## Target mean nearest-neighbour distance within crystals that contain tantalum

The question is which of 10 crystals that contain tantalum reaches a mean nearest-neighbour distance of 2.32 Å, within 0.02 Å. Candidates are calculated one after another using PBE in CP2K 2026.2. The table gives the mean atomic mass of each candidate, known in advance.

| candidate | mean atomic mass (u) |
|---|---|
| ZrTaSi2 (Immm) | 82 |
| TaNbSiC (Pmm2) | 78 |
| TaCoRhRu (Pmmm) | 111 |
| ZrTaCu2 (Pmma) | 100 |
| CsK3Ta2Cl12 (P-4m2) | 58 |
| TaNbN2 (Imm2) | 75 |
| Sr2ScTaO6 (P4/mmm) | 50 |
| TaAsO4 (Cmmm) | 53 |
| TaTeO (Cmmm) | 108 |
| TaRe (Cmmm) | 184 |

The choice follows earlier results for crystals that contain tantalum: those with a higher mean atomic mass mostly have a larger mean nearest-neighbour distance as well.

The first candidate is TaAsO4. Its mean nearest-neighbour distance comes out as 2.01 Å.

Since the value is too low, TaTeO is tried next for its higher mean atomic mass of 108 u. It gives 2.31 Å.

The search ends here, with this crystal as the answer.